Finding the biaxial strain in the (110) plane that gives Sr3Ru2SnO9 (P4/mmm) a desired strain normal to the plane

Calculations with PBE in VASP 6.6.1 are used to determine the biaxial strain in the (110) plane at which Sr3Ru2SnO9 (P4/mmm) reaches a strain normal to the plane of -0.7 %, allowing a deviation of 0.2 %. Calculations are available only at -2, -1, +1 and +2 %, so the answer can be given only in terms of these settings.

The search begins at -1 %, where the calculation yields 0.8 %. The value obtained so far is too high, and since a crystal that is stretched in a plane usually gets thinner across it, the next run was placed at +1 %, which gave -0.7 %. With this value inside the tolerance, the search is complete, having taken two runs in total.